# Picking one of the crystals that contain oxygen by its elastic constant C11

This page tracks a search through 11 crystals that contain oxygen for an elastic constant C11 of 270.42 GPa within 9.00 GPa, with each candidate calculated separately in MACE 0.3.16 at the MACE-MPA-0 level. From previous calculations we already know the formation energy of each candidate. These values are listed here.

| candidate | structure | formation energy (eV/atom) |
|---|---|---|
| NbO | Pm-3m | -2.078 |
| Sc4O | Pm-3m | -1.170 |
| Sr2TiReO6 | Fm-3m | -2.738 |
| BaNbAsO6 | P312 | -2.379 |
| TiSiO4 | P-42_1m | -2.926 |
| Mg6SnO7 | R-3m | -2.517 |
| RbKCd2O3 | R-3m | -0.886 |
| LaTi2TaO8 | I-4m2 | -3.107 |
| Hf2InCuO6 | R3 | -2.605 |
| CeTiSO2 | P4/mmm | -2.577 |
| CaCdO2 | P4/mmm | -2.144 |

Among crystals that contain oxygen, a higher formation energy has mostly gone together with a lower elastic constant C11 in earlier results. We use this to choose the next candidate.

The first candidate is RbKCd2O3, and its elastic constant C11 comes out as 50.44 GPa. Because the result is too low, we choose CaCdO2 next, whose formation energy of -2.144 eV/atom is lower. Its value is 184.92 GPa. A linear estimate based on the last two results points to a formation energy of about -2.944 eV/atom. Among the candidates still open, TiSiO4 (-2.926 eV/atom) is nearest, giving 341.80 GPa. Drawing a straight line through the two latest results suggests a formation energy of roughly -2.570 eV/atom. The closest remaining crystal is CeTiSO2, at -2.577 eV/atom, which yields 274.67 GPa. With this result the search is complete, as this crystal is the one we set out to find.